This section looks among 15 crystals that contain oxygen for one whose mean nearest-neighbour distance lies within 0.020 Å of 2.078 Å. Each candidate was calculated in turn with PBE+U in SIESTA. The following table gives the known mean atomic mass for every candidate.

```
candidate,structure,mean atomic mass (u)
ZrTiO4,P2/c,34
Ba3Zr2SnO9,Cmmm,57
Sr3ZrTi2O9,P4/mmm,40
Ba2CuBrO2,R-3m,75
CaZnSi2O6,C2/c,26
ZrHfO4,Pmmn,56
Ti2GeO6,C222,29
GeO2,P3_121,35
Ge2SnS2O4,P1,44
LuV2BiO8,I-4,51
ScCuW2O8,P2,50
SrTi2PbO6,Pmm2,49
TaNbCu2O6,R3,50
NaMnO2,P-1,27
Mg2CrSeO8,Amm2,26
```

The choice was guided by earlier results for crystals that contain oxygen, in which a higher mean atomic mass mostly came with a larger mean nearest-neighbour distance.

A first calculation for TaNbCu2O6 gave 1.984 Å. To bring the value up, I chose Ba3Zr2SnO9, whose mean atomic mass is higher at 57 u. Its result was 2.280 Å. From the last two results, a linear estimate pointed to a mean atomic mass of about 52 u. Among the remaining candidates, LuV2BiO8 was closest, with 51 u, and its result was 1.861 Å. A straight line through the last two results put the target at a mean atomic mass of about 54 u. Of the remaining candidates, ZrHfO4 came nearest (56 u) and gave 2.082 Å. This crystal is the one that was sought, and the search ended after four runs.